Using PBE in CP2K 2026.2, I searched for the biaxial strain in the (0001) plane at which InN (wurtzite) has a volume per atom of 16.157 Å³, within 0.030 Å³. I can only run the calculation at the following settings: -2.4, -1.6, -0.8 and 0 %.

At 0 %, the first run gives 16.325 Å³. So far the value is too high. Since stretching a crystal usually gives it more volume, I moved to -0.8 %, which gives 16.159 Å³. That result lies close enough to the target of 16.157 Å³, and the search stops after two runs.